I looked for the pressure that brings the mean nearest-neighbour distance of AlNi (CsCl type) to 2.4539 Å, within 0.0030 Å, using PBEsol in GPAW 26.7.0. The calculations can only be done at 0, 2, 4 and 8 GPa. Any answer has to come from that set.

I started at 0 GPa and got 2.4823 Å. The value so far is too high. Since pressure usually brings the atoms closer together, the next setting to try is 2 GPa, which gave 2.4731 Å. From the last two runs, a linear estimate gives about 6.2 GPa. The next run is at 8 GPa, the closest setting available, and it gives 2.4478 Å. The results at 2 GPa and 8 GPa bracket the target. Running at 4 GPa, between the two, gives 2.4643 Å. That's where the search stops, with no setting inside the tolerance. The target, 2.4539 Å, lies between what 4 GPa and 8 GPa give, and those two are neighbours. 8 GPa is the closer of the pair at 2.4478 Å, and linear interpolation puts the crossing near 6.5 GPa.